## A wanted in-plane stress for Cd6TeSe2S3 (Cm): finding the right biaxial strain in the (001) plane

A value of the biaxial strain in the (001) plane is looked for at which the in-plane stress of Cd6TeSe2S3 (Cm) lies within 0.06 GPa of -0.45 GPa. The calculations are done in MACE 0.3.16 with MACE-MPA-0. Runs are restricted to a fixed set of settings, namely -1, -0.5, +0.5 and +1 %.

At -1 %, the first run gives -0.56 GPa.
So far the result is too low. It is known that more stretching needs more tensile stress. Accordingly, +0.5 % is tried next, and 0.28 GPa is obtained.
The target is enclosed by the results at -1 % and +0.5 %. For this reason -0.5 %, between them, is tried next. It gives -0.28 GPa.
No available setting gives a result within the tolerance. The target, -0.45 GPa, falls between the results of -1 % and -0.5 %, which are adjacent settings. Of these, -1 % comes closest, with -0.56 GPa. If a straight line is drawn between the two results, it meets the target at roughly -0.80 %.